Goal: the pressure at which the volume per atom of La4SeS3O4 (Cm) reaches 18.44 Å³, within 0.05 Å³. Calculations use PBEsol in VASP 6.6.1. The choice is limited to 0, 2, 4 and 6 GPa. Runs at other settings are not possible.

The first run is at 2 GPa. It gives 18.81 Å³. Current value: too high. Since pressure lowers the volume per atom, the search moves toward 4 GPa. The run at 4 GPa gives 18.47 Å³. The value is within the tolerance. The target was 18.44 Å³. Runs made: two runs.